### Finding among crystals of space group P3m1 that contain selenium a crystal with a target density

Out of 9 crystals of space group P3m1 that contain selenium, the aim was to find one with a density of 9.6 g/cm³, allowing 0.2 g/cm³. Candidates were calculated one after another with r2SCAN+D3(BJ) in the unnamed plane-wave code. We already had the mean atomic mass for all candidates, as shown in the table.

| candidate | mean atomic mass (u) |
|---|---|
| In4TeSeS2 | 91.25 |
| WMoSeS3 | 75.82 |
| ZrSn2SeS5 | 63.10 |
| W2Te3Se | 138.24 |
| VW3Se2S6 | 79.40 |
| W2Se3S | 106.11 |
| W2SeS3 | 90.47 |
| ReWTe2Se2 | 130.53 |
| Al4TeSeS2 | 47.33 |

For crystals of space group P3m1 that contain selenium, earlier results indicated that a higher mean atomic mass mostly went with a higher density. We used this to choose among the candidates.

We began with In4TeSeS2 and obtained 5.2 g/cm³. The last value fell short of the target, so W2Te3Se, with its higher mean atomic mass of 138.24 u, was calculated next, giving 9.5 g/cm³. The value was close enough to 9.6 g/cm³, and the search stopped with this crystal.